Search over share of Zn replaced by Mg for the target lattice parameter c of Zn4Cd4Te5Se3 (Pm)

The task is to determine the share of Zn replaced by Mg that brings the lattice parameter c of Zn4Cd4Te5Se3 (Pm) to 14.616 Å within 0.020 Å. All runs use PBEsol in VASP. Calculations can be carried out for 0, 25, 50, 75 and 100 % only, and at no other setting.

A first calculation at 25 % returns 14.449 Å. Too low. To establish the direction, the next run is at 75 %, which gives 14.666 Å. Results at 25 % and 75 % bracket the target. The next run is at 50 %, which lies between them, and gives 14.583 Å. The results for the adjacent settings 50 % and 75 % enclose 14.616 Å, yet each lies outside the tolerance. The closest result belongs to 50 % and amounts to 14.583 Å. Joining the two results by a straight line gives an estimate of about 60 % for the target.

The table below lists every run described above, in order of execution.

| share replaced (%) | c (Å) |
|---|---|
| 25 | 14.449 |
| 75 | 14.666 |
| 50 | 14.583 |